# Films that contain selenium: a search on ionisation energy

Which of 13 films that contain selenium gives an ionisation energy of 5.89 eV? We accept results within 0.06 eV. Calculations use PBE in Quantum ESPRESSO, one candidate at a time.

The band gap of every candidate is already known from earlier calculations. Here they are.

```
candidate             crystal structure    film  band gap (eV)
Cd3HgSe2S2(010)                      Cm  10.8 Å            1.1
Sr2SeS(110)                      P4/mmm  15.5 Å            2.4
In2SeS(100)                      Pmn2_1   8.2 Å            1.3
Cd5TeSe4(100)                     I-4m2   4.5 Å            1.6
GaCuSe2(110)                      I-42d   8.0 Å            1.0
ZnSe(110)                   zinc blende   8.1 Å            1.8
CsRbAu2Se2(010)                    Amm2  10.8 Å            1.5
Mg3Cd3Te2SeS3(10-10)               P31m   6.5 Å            2.1
Cd2HgSeS2(11-20)                   P3m1   8.5 Å            1.2
PtSnSe(001)                       P2_13   9.5 Å            0.4
Mg3Zn3Se5S(010)                      Cm  18.5 Å            2.0
Cd3Se2S(100)                       Imm2   4.3 Å            1.9
MgZnSeS(11-20)                     P3m1   6.1 Å            2.7
```

The choice is guided by earlier results for films that contain selenium. They show that a larger band gap mostly comes with a higher ionisation energy.

First up is Mg3Zn3Se5S(010), with an ionisation energy of 5.97 eV. Above target. The next choice is Cd3Se2S(100), with a smaller band gap of 1.9 eV. Its result is 5.83 eV. The result is close enough to the target. So this crystal is the one we wanted.